TiC (rock salt): finding the pressure that gives the wanted volume per atom

This report tracks a search: we vary the pressure for TiC (rock salt) until its volume per atom reaches 9.845 Å³ within 0.020 Å³, calculating with r2SCAN in VASP. We restrict the search to 0, 3, 6 and 9 GPa, since the setup allows runs at these settings only.

The first run, at 0 GPa, gives 10.169 Å³.
The last run leaves the value too high. It is known that pressure lowers the volume per atom. Accordingly, the next run takes 3 GPa, giving 10.056 Å³.
A straight line through the last two runs reaches the target at about 8.6 GPa. The nearest available setting is 9 GPa, and it gives 9.845 Å³.
The result matches 9.845 Å³ within the tolerance, and the search stops after three runs.